At which biaxial strain in the (111) plane does the volume per atom of KSrHfBiO6 (F-43m) come to 14.1 Å³, within 0.1 Å³? Calculations with PET-OMat-S+D3(BJ), run in UPET, are used to answer this. Runs are restricted to the settings -1.5, -0.75, 0, +0.75 and +1.5 %.

The search begins at +1.5 %, which gives 14.6 Å³. So far the result is too high. It is known that stretching a crystal usually gives it more volume. The next setting was therefore 0 %, which gave 14.4 Å³. The last two runs, joined by a straight line, point to about -2.25 %. At -1.5 %, the nearest available, 14.1 Å³ is obtained. This is within the tolerance of the target, and the search ends.